**Locating a desired effective electron mass among crystals that contain magnesium**

To find which of 11 crystals that contain magnesium has an effective electron mass of 0.26 mₑ within 0.01 mₑ, I calculated the candidates one by one using SIESTA 5.4.2 at the RPBE level. Before these calculations, I relaxed the crystal structures with PBEsol. For each candidate, the minimum direct gap was already available from earlier calculations. These values are as follows.

```
candidate	structure	minimum direct gap (eV)
Mg4Cd4Te7Se	P3m1	1.51
MgAlInO4	R3m	2.95
MgZn3CdTe5	R3m	1.38
Mg2HfTiO6	I4mm	3.10
MgSnO3	R-3	3.05
MgCd3Se3S	R3m	1.28
MgZnGeSnO6	R3	2.74
Mg3AlInO6	R3m	2.91
MgCd3Hg3Te7	R3m	0.42
LaMg2TaO6	R-3	4.45
MgZn3CdSe5	R3m	1.40
```

Earlier results show a tendency among crystals that contain magnesium: a larger minimum direct gap mostly goes with a larger effective electron mass. This served as a guide for the choice.

A first calculation for LaMg2TaO6 gave 1.56 mₑ. This is too high, so I turned to a crystal with a smaller minimum direct gap: MgCd3Se3S, whose minimum direct gap is 1.28 eV. It gave 0.13 mₑ. From the last two results, a linear estimate pointed to a minimum direct gap of about 1.57 eV. Among the remaining candidates, Mg4Cd4Te7Se was closest, with 1.51 eV, and its result was 0.13 mₑ. This is too low, so I turned to a crystal with a larger minimum direct gap: MgZnGeSnO6, whose minimum direct gap is 2.74 eV. It gave 0.26 mₑ. That places the crystal within the tolerance, and the search among the candidates ended there.